**Crystals of space group P4/mmm: selection by formation energy**

The aim is to find, among 14 crystals of space group P4/mmm, one with a formation energy of -0.852 eV/atom to within 0.100 eV/atom. Candidates are calculated one after another using r2SCAN in VASP.

Each candidate's volume per atom, from earlier calculations, appears in the table below.

| candidate | volume per atom (Å³) |
|---|---|
| SrAl2SnO6 | 10.22 |
| BaNa2NCl | 24.49 |
| Mg4PbSb2P2 | 26.81 |
| Ba3Ti2TaO9 | 13.19 |
| SrCa2AsBr3 | 31.65 |
| Na2TiCrO6 | 10.65 |
| Ga2SbP | 20.46 |
| TiNbAl2Ru4 | 14.22 |
| Li3La | 27.81 |
| TaRu | 15.79 |
| La2CuAu | 25.53 |
| Y2Ga8Cu | 18.35 |
| TaO2F | 15.17 |
| TaNbN2 | 10.70 |

Earlier results for crystals of space group P4/mmm show that those with a larger volume per atom mostly have a higher formation energy, and this guides the choice. The search starts with Li3La, whose formation energy is found to be 0.277 eV/atom. The value is above the target. Moving to a smaller volume per atom, the search turns to Ga2SbP (20.46 Å³), which gives 0.138 eV/atom. A smaller volume per atom is needed after this high result, and TiNbAl2Ru4, at 14.22 Å³, is calculated next, giving -0.809 eV/atom. That crystal meets the target of -0.852 eV/atom, and the search stops here.